We are given 13 crystals of three elements and wish to find one whose effective electron mass lies within 0.04 mₑ of 0.52 mₑ. The effective electron mass is computed for a single candidate at a time, with rev-vdW-DF2 in VASP 6.6.1. From earlier calculations, the band gap of each candidate is already known, as listed below.

\begin{tabular}{lr}
\hline
candidate & band gap (eV) \\
\hline
SiGeP2 (R3m) & 0.89 \\
Sn2SeS (Pmn2\_1) & 0.59 \\
Ge4SeS3 (Imm2) & 0.41 \\
Sb5As3Se12 (Pm) & 0.49 \\
Zr3HfO8 (P-4m2) & 4.10 \\
Cu2SO4 (P2/c) & 0.85 \\
ZnPbSe2 (R3m) & 0.68 \\
H2SeO3 (P1) & 4.18 \\
Ge2BrN (Pmn2\_1) & 0.87 \\
MgSn5O6 (P4mm) & 0.69 \\
B2SbN3 (P6\_3/mcm) & 0.38 \\
CrMo3O12 (Pm) & 1.01 \\
As4Te3S3 (Cm) & 0.37 \\
\hline
\end{tabular}

Among crystals of three elements, a larger band gap has mostly gone with a larger effective electron mass in earlier results, and this guides which candidate to try. Starting with CrMo3O12, the calculation gives 1.45 mₑ. Since the value is too high, we choose As4Te3S3, with a smaller band gap of 0.37 eV, and obtain 0.16 mₑ. From a linear estimate, a band gap of about 0.55 eV should hit the target. Of the remaining crystals, Sn2SeS is closest at 0.59 eV, and its result is 0.17 mₑ. The target has not been reached, and so the next choice is SiGeP2, with a larger band gap (0.89 eV). This gives 0.38 mₑ. The search closes without a result. Both the rule used to choose candidates and the values computed so far point to a band gap in the interval from 0.89 eV to 1.01 eV, and no candidate left untested lies in it. Of the crystals examined, SiGeP2 came closest, at 0.38 mₑ.